Out of 11 crystals of space group Cmcm, which has a maximum zone-centre phonon frequency without LO shift of 767 cm⁻¹, within 20 cm⁻¹? I computed candidates one after another with MACE-MPA-0 in MACE. The mean nearest-neighbour distance of every candidate is already known from previous calculations:

```
candidate  mean nearest-neighbour distance (Å)
VCdO3                                    1.901
Y2TiO5                                   2.045
V3Mo                                     2.594
Li2AgAs                                  2.618
BaCaTi2O6                                2.118
BaZr2SnO6                                2.223
Y3NbO7                                   2.117
NaCu2Br3                                 2.604
CaNiO2                                   2.015
Li2AgSb                                  2.785
Li2AgBi                                  2.849
```

The choice uses a trend from earlier results for crystals of space group Cmcm: where the mean nearest-neighbour distance is larger, the maximum zone-centre phonon frequency without LO shift is mostly lower.

The first candidate is Y3NbO7, with a maximum zone-centre phonon frequency without LO shift of 866 cm⁻¹. Since the value is too high, the next candidate is BaZr2SnO6, whose mean nearest-neighbour distance is larger (2.223 Å). Result: 736 cm⁻¹. A linear estimate from the last two points gives a mean nearest-neighbour distance of about 2.198 Å. BaCaTi2O6 (2.118 Å) is nearest and gives 776 cm⁻¹. So the answer is BaCaTi2O6, with 776 cm⁻¹ for a target of 767 cm⁻¹, found in three runs.